We look among 11 crystals of space group P-4m2 that contain silicon for one whose elastic constant C44 equals 86.42 GPa to within 4.00 GPa. Each candidate in turn receives a PET-OMAD-S calculation in UPET.

The following table gives, for every candidate, the formation energy known from earlier calculations.

| candidate | formation energy (eV/atom) |
|---|---|
| SiGe2Sn | 0.0612 |
| Si5Ge3 | 0.0095 |
| Zr2ZnCuSi4 | -0.5958 |
| HfSiC2 | 0.0096 |
| Si7Ge8Sn | 0.0307 |
| GeSiC2 | 0.0587 |
| SiPb3 | 0.3797 |
| Hf2ZnCuSi4 | -0.5198 |
| Ti2ZnCuSi4 | -0.5027 |
| WSiC2 | 0.2823 |
| SiGe2Pb | 0.2085 |

The choice of the next candidate follows a trend seen in earlier results for crystals of space group P-4m2 that contain silicon: a higher formation energy mostly comes with a lower elastic constant C44. For SiPb3, our first candidate, the calculation yields 15.01 GPa. Too low a value calls for a lower formation energy. With 0.0095 eV/atom, Si5Ge3 fits, and its calculation yields 59.28 GPa. Since the result falls short of the target, the next candidate has a lower formation energy. We take Ti2ZnCuSi4 (-0.5027 eV/atom) and find 102.51 GPa. After three runs, the search ends without a match. The results so far, together with the rule that guides the search, place the wanted crystal at a formation energy between -0.5027 eV/atom and 0.0095 eV/atom, but none of the untried candidates falls in that range. The closest result belongs to Ti2ZnCuSi4, at 102.51 GPa.